Among 17 crystals of three elements, a crystal with a longitudinal speed of sound of 4.51 km/s (tolerance 0.10 km/s) is sought. Candidates are calculated one after the other with SevenNet-0 using SevenNet.

In the following table, the mean nearest-neighbour distance known from earlier calculations is shown for each candidate.

```
candidate         structure  mean nearest-neighbour distance (Å)
WSiC2                Pmc2_1                               1.9001
ZnNiAg                P-62m                               2.4966
BaSnO3     cubic perovskite                               2.2672
Sr2MgSb2             Cmc2_1                               3.0672
AlRhRu                 Pmmm                               2.5515
TaW2Mo               P4/mmm                               2.7771
InAuO3                 C2/c                               2.0660
HfSi2C3                P3m1                               1.9437
Mg2TeS                 P3m1                               2.5793
AlCuSe2              Pmn2_1                               2.3711
AlCuO2                 P3m1                               1.8367
TiNb2O6               P-3m1                               2.1273
NbSiC2                P-4m2                               1.9601
Si3PbC4                 R3m                               1.8177
MgGeN2                I-42d                               1.9423
Co8Si3Ge5                R3                               2.3407
TaMoN2                 Imm2                               2.2221
```

Earlier results for crystals of three elements show that a larger mean nearest-neighbour distance mostly goes with a lower longitudinal speed of sound. This is used to guide the choice of candidates.

For Co8Si3Ge5, the first candidate, a longitudinal speed of sound of 5.53 km/s is calculated.

Since the result is too high, a larger mean nearest-neighbour distance is required. The candidate Mg2TeS (2.5793 Å) gives 4.54 km/s.

This crystal is accordingly taken as the one that was looked for, and no further crystals are examined.